Strain along [001] under uniaxial stress as a control on the uniaxial stress of AlN (rock salt)

This section traces a search for the strain along [001] under uniaxial stress at which the uniaxial stress of AlN (rock salt) equals −6.24 GPa, within 0.60 GPa, based on HSE06 calculations performed in VASP 6.6.1. Calculations are available only at the following settings: -1.5, -0.75, +0.75 and +1.5 %.

At +0.75 %, the initial run returns 2.69 GPa.

The current value is too high, and the physics offers a clear guide here: more stretching needs more tensile stress. Following this, the search turns to −1.5 %, where the value is −6.13 GPa. This meets the target of −6.24 GPa within the tolerance, which concludes the search after two runs.